The question here is which strain along [010] under uniaxial stress sets the minimum direct gap of NbAlO4 (C2/m) to 6.433 eV, within 0.007 eV, and we answer it with G0W0@HSE06 calculations in VASP. We use crystal structures that were relaxed beforehand with HSE06. The available settings are -0.75, 0, +0.75 and +1.5 %, and no others.

The first run, at 0 %, gives 6.482 eV. To find the direction from a value that is too high, we add a run at +1.5 %, which yields 6.414 eV. A straight line through the two latest results crosses the target near +1.08 %. We therefore calculate at +0.75 %, the nearest setting, and get 6.451 eV. Since +0.75 % and +1.5 % are adjacent settings whose results lie on either side of 6.433 eV, and neither lies within the tolerance, the search stops here. It reports +0.75 % as the closest, with 6.451 eV, and estimates from a straight line that the target corresponds to about +1.11 %.